## Determination of the pressure that yields a prescribed density in Al2AsP (R3m)

A sequence of runs with PBE in VASP 6.6.1 is carried out to identify the pressure at which the density of Al2AsP (R3m) equals 3.074 g/cm³ within 0.010 g/cm³. The settings considered here are restricted to 0, 2, 4 and 8 GPa.

Starting at 0 GPa, the calculation gives 2.995 g/cm³. It is known that pressure raises the density. With the current value too low, the calculation was therefore repeated at 4 GPa, which yielded 3.144 g/cm³. A straight line through the last two runs reaches the target at about 2.1 GPa. The nearest available setting, 2 GPa, gives 3.072 g/cm³. The required setting is 2 GPa, for which 3.072 g/cm³ is found.